We searched for the pressure at which SiGe (zinc blende) had a lattice parameter a of 5.4535 Å, allowing a deviation of 0.0060 Å. All runs used PBEsol+D3(BJ) in the unnamed plane-wave code. We could only run calculations at 0, 2, 4 and 6 GPa, so we limited the search to these settings.

We began with a run at 0 GPa, which gave 5.4961 Å.

At this point the value was too high. We knew that pressure usually shortens the lattice parameters, so we chose 2 GPa as the next setting, on the side that this pointed to. It gave 5.4552 Å. That result fell within the tolerance of the target, and we ended the search after two runs.